Using PBE in GPAW, we look for the strain along [010] under uniaxial stress that brings the volume per atom of HfTiGe2 (Cmmm) to 17.974 Å³, allowing a tolerance of 0.020 Å³. Calculations are available only at the following settings: -1.5, 0, +1.5 and +3 %.

Starting at 0 %, the result is 17.664 Å³. The current value is too low, and the physics offers a clear guide here: stretching a crystal usually gives it more volume. Following this, the search turns to +3 %, where the value is 17.974 Å³. That result is close enough to the target, so no further runs are needed. In total the search took two runs.